**Selection from films that contain silicon by work function**

The search covers 9 films that contain silicon, with the aim of finding a work function of 3.772 eV (tolerance 0.050 eV). Candidates were calculated one after another with PBEsol in Quantum ESPRESSO. The candidates and their mean nearest-neighbour distances, as obtained in earlier calculations, are as follows.

| candidate | crystal structure | film | mean nearest-neighbour distance (Å) |
|---|---|---|---|
| NbSiC2(11-20) | R3m | 8.0 Å | 1.902 |
| TiTaAlSi(11-20) | – | 7 Å, Al at the surface | 2.508 |
| NbSi2(001) | I4/mmm | 4.1 Å | 2.486 |
| VCo2NiSi2(010) | P2_1/m | 3.5 Å | 2.217 |
| La2HgSi2Pb(010) | Imm2 | 4.6 Å | 2.758 |
| Ba2SrSi6(11-20) | P-3m1 | 6.0 Å | 2.716 |
| Zr2Si(101) | I4/mcm | 4.1 Å | 2.679 |
| WSiC2(11-20) | R3m | 7.7 Å | 1.887 |
| HfPtSi(010) | Pnma | 5.8 Å | 2.512 |

The choice of candidates relied on earlier results for films that contain silicon, in which the work function is mostly smaller where the mean nearest-neighbour distance is larger. The calculation for VCo2NiSi2(010), taken first, yields 4.722 eV. Since the value exceeds the target, Ba2SrSi6(11-20) was taken next because of its larger mean nearest-neighbour distance of 2.716 Å. The result is 3.473 eV. Connecting the last two results by a straight line gives a mean nearest-neighbour distance of about 2.597 Å for the target. The next candidate, Zr2Si(101) (2.679 Å), gives 3.512 eV. To raise the result, a candidate with a smaller mean nearest-neighbour distance was selected: TiTaAlSi(11-20), with 2.508 Å. It gives 3.743 eV. With 3.743 eV, TiTaAlSi(11-20) satisfies the target of 3.772 eV. In total, four runs were made.